To find an effective electron mass of 0.186 mₑ, within 0.020 mₑ, among 11 crystals of two elements, we calculate the effective electron mass of single candidates in turn, with GLLB-SC in GPAW. The atomic positions and cell shapes come from an earlier relaxation with HSE06. Below is the minimum direct gap of each candidate, taken from earlier calculations.

| candidate | structure | minimum direct gap (eV) |
|---|---|---|
| Si3N4 | P31c | 7.69 |
| BaSe | CsCl type | 3.17 |
| ZnTe | zinc blende | 1.87 |
| Nb2O5 | C2/m | 5.27 |
| CaO | rock salt | 7.62 |
| SiO2 | C222_1 | 10.12 |
| SiGe | P-6m2 | 1.09 |
| SnS2 | Fd-3m | 2.61 |
| MgSe | zinc blende | 4.99 |
| ZnS | P6_3mc | 3.57 |
| ZrO2 | P4_2/nmc | 7.32 |

We let earlier results for crystals of two elements guide the choice. In those, a larger minimum direct gap mostly came with a larger effective electron mass.

Starting with Si3N4, we obtain 0.427 mₑ. The value lies above the target. Moving to a smaller minimum direct gap, we calculate MgSe, whose minimum direct gap is 4.99 eV, and get 0.235 mₑ. A straight line through the last two results puts the target at a minimum direct gap of about 4.30 eV. Among the crystals left, ZnS comes nearest, with 3.57 eV, and it gives 0.197 mₑ. The search is finished, since this crystal comes close enough to 0.186 mₑ. It took three runs.